## Tuning the density of CN (Pnnm) by share of C replaced by Si

For CN (Pnnm), we look for the share of C replaced by Si that gives a density of 3.51 g/cm³ within 0.03 g/cm³, using r2SCAN calculations in VASP. Runs are possible only at 0, 25, 50, 75 and 100 %, and the search therefore stays within this set.

Starting at 50 %, we find 3.16 g/cm³. This is too low, and one run does not show which way to go, so we make a second run at 75 %. It gives 2.98 g/cm³. Drawing a straight line through the last two results, we expect the target at about 1 %. The run at 0 %, the nearest setting, yields 3.50 g/cm³. That meets the tolerance, so no further run is needed.